## Searching indium-doped crystals for a wanted change in volume per atom

The task is to find, among 10 indium-doped crystals, one with a change in volume per atom of 2.10 % within 0.10 %. Each candidate is calculated in turn with PET-OMat-S in UPET.

Earlier calculations give the following values of distance to the site's neighbours for the candidates.

| candidate | crystal structure | defect | mean distance to neighbours (Å) |
|---|---|---|---|
| ZnGaAu | P-62m | In-doped, cell of 27 atoms | 2.85 |
| PtN2 | Pa-3 | In-doped, cell of 48 atoms | 2.20 |
| CdSi2SnO7 | C2 | In-doped, cell of 33 atoms | 2.05 |
| MgZn2Cd3S6 | P3m1 | In-doped, cell of 36 atoms | 2.51 |
| Ge3N4 | P6_3/m | In-doped, cell of 28 atoms | 2.06 |
| CdPt3 | Cu3Au type | In-doped, cell of 32 atoms | 2.85 |
| SiSn3O8 | Cmmm | In-doped, cell of 24 atoms | 2.15 |
| Pb3SeS2 | P-3m1 | In-doped, cell of 24 atoms | 2.94 |
| Ti2Ga | P6_3/mmc | In-doped, cell of 36 atoms | 2.89 |
| GaAlP2 | R3m | In-doped, cell of 28 atoms | 2.58 |

Guide for the choice: in earlier results for indium-doped crystals, the change in volume per atom is mostly smaller where the distance to the site's neighbours is larger.

For In-doped Pb3SeS2, the first candidate, the calculation gives -1.15 %. Too low. Next is In-doped SiSn3O8, chosen for its smaller distance to the site's neighbours of 2.15 Å, and it gives 1.38 %. Below the target: a smaller distance to the site's neighbours is needed, and In-doped CdSi2SnO7, at 2.05 Å, gives 4.23 %. Drawing a straight line through the last two results gives a distance to the site's neighbours of about 2.12 Å for the target. Next, then, is In-doped Ge3N4 (2.06 Å), with 3.43 %. Based on the results so far and the search rule, the distance to the site's neighbours of the wanted crystal should lie between 2.06 Å and 2.15 Å. None of the untried candidates has a value there, so the search stops without a result. The closest value, 1.38 %, belongs to In-doped SiSn3O8.